Choosing the share of Cl replaced by I that gives ZrHfP2Cl2 (single layer) a wanted lattice parameter b

We look for the share of Cl replaced by I at which ZrHfP2Cl2 (single layer) has a lattice parameter b of 6.751 Å. A deviation of up to 0.010 Å is accepted. The calculations use PBEsol in VASP. Runs can be carried out at 0, 25, 50, 75 and 100 % and at no other settings.

The first setting tried is 0 %. The calculation gives 6.547 Å.

The first run was made at a setting at one end of the range, and its value was too low, so only settings on one side remain. The next run therefore uses 25 %, which gives 6.616 Å.

The last two runs define a straight line. That line meets the target at about 74 %. The next run is at the nearest available setting, 75 %, and gives 6.752 Å.

The result lies within the tolerance. The search took three runs in total.